For GaAlN2 (P3m1), the share of Ga replaced by B is sought that brings the lattice parameter c to 5.14 Å, within 0.02 Å, using PBE calculations in VASP 6.6.1. The accessible settings are limited to 0, 33.3, 66.7 and 100 %.

At 100 %, the first run yields 4.68 Å. Since the first run sat at the edge of the available settings and fell short of the target, the search can move in one direction only. 66.7 % comes next and yields 4.79 Å. The last step went the right way but not far enough. The next run, further on at 33.3 %, gives 4.93 Å. The step helped but did not reach the target. A run further on, at 0 %, yields 5.14 Å. This is within the tolerance, so the search ends.

The table gives every run from this text, in order of execution.

```
share replaced (%)  c (Å)
100                  4.68
66.7                 4.79
33.3                 4.93
0                    5.14
```